For ZnCu2SiTe4 (I-42m), we look for the biaxial strain in the (001) plane that brings the volume per atom to 26.13 Å³, within 0.02 Å³. The runs are done with PBEsol in GPAW 26.7.0. Runs can only be done at 0, +0.8, +1.6 and +2.4 %. Nothing in between is available.

The first run, at +1.6 %, gives 26.28 Å³. The value so far is too high. Since stretching a crystal usually gives it more volume, the next run moves to 0 %, which gives 25.96 Å³.

A straight line through the two latest runs crosses the target at about +0.85 %. The run at +0.8 %, nearest to this, gives 26.12 Å³. The target of 26.13 Å³ is met within the tolerance, and the search finishes after three runs.